Ir3Ru4Re (P3m1): locating the biaxial strain in the (11-20) plane that yields a chosen density

Using MACE-MPA-0 in MACE, runs on Ir3Ru4Re (P3m1) are made at several values of biaxial strain in the (11-20) plane until the density comes to 17.25 g/cm³, within 0.03 g/cm³. The accessible settings are limited to -3, -2, -1 and 0 %, and the answer is therefore confined to these values.

A first calculation was made at 0 %. It gave 17.05 g/cm³. It is known that stretching a crystal usually lowers its density. As the present value is too low, the search moved to -1 %, which gave 17.27 g/cm³. The target is thus met within the tolerance, and the search concludes. Interpolating between the runs, exactly 17.25 g/cm³ would be reached at about -0.91 %.